Which thickness of a film with (110) faces gives NiSi2 (fluorite) the wanted surface energy

The target is a surface energy of 1.107 J/m² for NiSi2 (fluorite), within 0.004 J/m², and the setting to find is the thickness of a film with (110) faces. The runs used PET-OMat-S in UPET. Settings other than 5.8, 9.6, 13.5 and 17.3 Å cannot be run.

I started at 17.3 Å, which gives 1.095 J/m².
With the first run at the limit of the range giving a value that was too low, every remaining setting lies on one side of it. Next in line was 13.5 Å, which gave 1.104 J/m².
This meets the target of 1.107 J/m² within the tolerance, and the search stops after two runs.